### Searching over the biaxial strain in the (110) plane for a wanted density in Li2Fe2AsP (P4mm)

The target for Li2Fe2AsP (P4mm) is a density of 4.642 g/cm³, within 0.010 g/cm³. The setting to find is the biaxial strain in the (110) plane, and PBEsol calculations in SIESTA 5.4.2 are used for it. Calculations can be done at 0, +1, +2 and +3 % and at no other setting.

A first run at 0 % comes out at 4.723 g/cm³. We are too high at the moment. Since stretching a crystal usually lowers its density, +2 % is the sensible next step. It comes out at 4.568 g/cm³.

A linear estimate from the last two points puts the target near +1.0 %. We run the closest available setting, +1 %, and get 4.645 g/cm³. Good enough. The search is finished.